**Searching among crystals of four elements for a given effective hole mass**

Among 13 crystals of four elements, we look for one whose effective hole mass comes to 0.39 mₑ, allowing 0.07 mₑ. The effective hole mass is obtained with revPBE in SIESTA 5.4.2, candidate by candidate. As a starting point, the band gap of each candidate is taken from earlier calculations and shown in the table.

\begin{tabular}{lrr}
\hline
candidate & structure & band gap (eV) \\
\hline
AlGaIn4N6 & Cm & 0.3 \\
Ga4TeSe2S & Cm & 0.6 \\
Sc2GaInO6 & Cm & 2.5 \\
CdSnSeS & Pmm2 & 0.6 \\
BaAg2SnS4 & I222 & 0.6 \\
GaInCdSe4 & I-4 & 1.2 \\
AlGaIn2O6 & R3 & 1.7 \\
Ca2ZrSnO6 & P4/mmm & 2.0 \\
ScAlGa2N4 & P-42m & 2.4 \\
Li2TaNbO6 & R3 & 3.4 \\
RbZr2InO6 & I-42m & 1.5 \\
MgTiAl2O6 & R-3 & 3.1 \\
ScAlAg2O4 & P-3m1 & 1.5 \\
\hline
\end{tabular}

Among crystals of four elements, a larger band gap has mostly gone together with a larger effective hole mass in earlier results, and the search makes use of this.

Calculated first, ScAlGa2N4 has an effective hole mass of 1.68 mₑ.

Since the value exceeds the target, the search moves to GaInCdSe4, whose band gap of 1.2 eV is smaller. Its result is 0.34 mₑ.

Here the target of 0.39 mₑ is met, and the crystal in question has been found after two runs.